# Finding a crystal with a chosen Debye temperature among crystals that contain aluminium

Which of 10 crystals that contain aluminium has a Debye temperature of 384 K, within 10 K? To find out, we calculate the Debye temperature of one candidate after another with PET-MAD-S 1.6 in UPET 0.3.1. The table below gives the mean nearest-neighbour distance of the candidates, as obtained in earlier calculations.

```
candidate    structure  mean nearest-neighbour distance (Å)
Al6GaAs6P           Cm                                 2.44
Al6P5N            P31m                                 2.18
TaAl5            P-3m1                                 2.81
NbAl3           I4/mmm                                 2.71
TiNb2AlC2     P6_3/mmc                                 2.28
Al2GaP3          I-4m2                                 2.37
AlGa2InSb3P         P1                                 2.55
Al2GaInP4           Pm                                 2.38
Ba3Al2In2         Immm                                 3.11
Al2GaIn2P5          Cm                                 2.40
```

For crystals that contain aluminium, previous results indicate that the Debye temperature is mostly lower where the mean nearest-neighbour distance is larger. This trend is used to choose candidates.

For Al2GaP3, the first crystal calculated, the result is 489 K. The result lies above the target. We therefore move to a larger mean nearest-neighbour distance and calculate AlGa2InSb3P (2.55 Å), which yields 257 K. From a linear estimate through the last two results, the target lies near a mean nearest-neighbour distance of 2.45 Å. The closest remaining candidate is Al6GaAs6P, at 2.44 Å, which gives 386 K. The search is complete after three runs, with this crystal as the result.